Uniaxial stress of MnCoNi3Pd3 (P4mm) as a function of strain along [001] under uniaxial stress

The target is a uniaxial stress of 1.1 GPa for MnCoNi3Pd3 (P4mm), to within 0.2 GPa. The setting varied is strain along [001] under uniaxial stress, and each run uses PBE in VASP. Runs exist for -2, -1, +1 and +2 % only.

The search begins at +2 %, with a result of 2.5 GPa.

It is known that more stretching needs more tensile stress. With the current value too high, the next run uses +1 % and yields 1.2 GPa. Here the result is close enough to 1.1 GPa to fall within the tolerance, which ends the search.